Calculations with PBE in VASP are used to find the biaxial strain in the (100) plane at which Zn2BrN (Pnma) has a strain normal to the plane of −0.796 %. A deviation of up to 0.200 % is accepted. A run can be set up at -2.4, -1.2, +1.2 and +2.4 %, but not at any other setting.

Starting at −1.2 %, the calculation gives 0.959 %. The current result is too high, and a crystal that is stretched in a plane usually gets thinner across it. The search therefore continues with +2.4 %, which gives −1.785 %. Drawing a straight line through the last two results puts the target near +1.1 %. The next run is at +1.2 %, the nearest setting available, and gives −0.911 %. That meets the target within the tolerance, so the search finishes with three runs.